**Finding the thickness of a film with (10-10) faces that gives Zr2AlN (P6_3/mmc) a chosen work function**

This section records a search for the thickness of a film with (10-10) faces at which the work function of Zr2AlN (P6_3/mmc) equals 3.830 eV to within 0.010 eV. All runs used PBEsol in VASP 6.6.1. My runs can be set up at 5.6, 8.4, 11.2 and 14 Å and nowhere else.

I started at 5.6 Å, which gives 4.106 eV. At the extreme setting used first, the result was too high. I therefore turned to the remaining side and ran 8.4 Å, which gives 3.931 eV.

The change went the right way but fell short. Going further, to 14 Å, gives 3.831 eV. That result lies close enough to the target of 3.830 eV, and the search stops after three runs.